## Adjustment of biaxial strain in the (0001) plane to reach a target volume per atom in C (R-3m)

The question considered here is the biaxial strain in the (0001) plane at which C (R-3m) attains a volume per atom of 8.686 Å³, with a tolerance of 0.020 Å³. Calculations with GFN1-xTB, carried out in tblite 0.8.0, are used to answer it. Calculations are available only at -0.75, 0, +0.75 and +1.5 %.

Initially, a run is made at -0.75 %. It returns 8.440 Å³. Because stretching a crystal usually gives it more volume, a value that is too low points to +0.75 % as the next setting. This run gives 8.673 Å³. This lies within the tolerance, and no further runs are required.